## The biaxial strain in the (0001) plane at which GaInSbN (P3m1) reaches a target mean nearest-neighbour distance

The aim is to find the biaxial strain in the (0001) plane that brings the mean nearest-neighbour distance of GaInSbN (P3m1) to 2.1862 Å within 0.0007 Å. We calculate this with PBEsol in VASP. We compute this quantity only at -1, -0.5, 0, +0.5 and +1 %.

A first calculation at 0 % gives 2.1828 Å. With the current value too low, we turn to +1 %, because stretching a crystal usually moves its atoms apart. This run yields 2.1895 Å.

The straight line through the two most recent points crosses the target at roughly +0.51 %. Running at +0.5 %, as close as the settings allow, gives 2.1861 Å. The result meets the tolerance, and no further runs are needed.